Among 8 crystals that contain indium, one with an elastic constant C44 of 60 GPa (tolerance 2 GPa) is sought. Candidates are calculated one after the other with SevenNet-0 in SevenNet. For each candidate, the formation energy is already known from previous calculations. The values are:

| candidate | formation energy (eV/atom) |
|---|---|
| AlInHg (half-Heusler) | 0.14 |
| AlInS3 (P6_3/mmc) | -0.74 |
| AlIn3O6 (R3) | -1.91 |
| Sc2InBiN4 (P4/mmm) | -0.58 |
| Ba2InAgO4 (P4/mmm) | -1.86 |
| Sc3InO6 (R3) | -3.06 |
| GaIn2BiSe6 (R3) | -0.38 |
| In3TlAs4 (P3m1) | -0.15 |

In earlier results for crystals that contain indium, crystals with a higher formation energy were mostly found to have a lower elastic constant C44. This is taken into account when selecting the next candidate.

Starting with AlInHg, we obtain an elastic constant C44 of 0 GPa.

To bring the value up, we go to a lower formation energy. The candidate AlIn3O6, at -1.91 eV/atom, gives 60 GPa.

Since this is within the tolerance of the target, no further crystals need to be examined.